This section looks for the biaxial strain in the (110) plane at which the minimum direct gap of KLi2BN2 (I4/mmm) comes to 5.31 eV (to within 0.01 eV). The calculations use HSE06@PBE in GPAW. Before these calculations, the structures were relaxed with LDA. Calculations can be run only at the following settings: 0, +0.5, +1 and +1.5 %.

At +1.5 %, the starting point, the result is 5.19 eV.
With the first run already at an end of the range and its value too low, there was just one direction left to go. Moving that way to +1 % gave 5.24 eV.
A straight line through the last two runs reaches the target at about +0.30 %. The nearest available setting is +0.5 %, which gives 5.29 eV.
The direction was right, but the step fell short, so we continue to 0 %. The result is 5.34 eV.
The target of 5.31 eV lies between the results for 0 % and +0.5 %, which are neighbouring settings, yet neither result falls within the tolerance. The closer of the two is +0.5 %, with 5.29 eV. A straight line between the two results reaches the target at about +0.30 %.